Using PBE+D3(BJ) in VASP, we searched for the pressure at which the minimum optical phonon frequency of Ga2TeSe (P-6m2) came to 23.9 cm⁻¹, within 0.6 cm⁻¹. Runs were possible only at the settings 0, 1, 2 and 4 GPa, so the calculations were limited to these values.

The search began at 0 GPa, with a result of 18.3 cm⁻¹. Since the first run had been at the end of the available settings and its value was too low, the remaining candidates all lay on one side. Running 1 GPa next gave 24.0 cm⁻¹. This was within the tolerance of the target, so the search ended. From an interpolation between the runs, exactly 23.9 cm⁻¹ would be reached at about 0.98 GPa.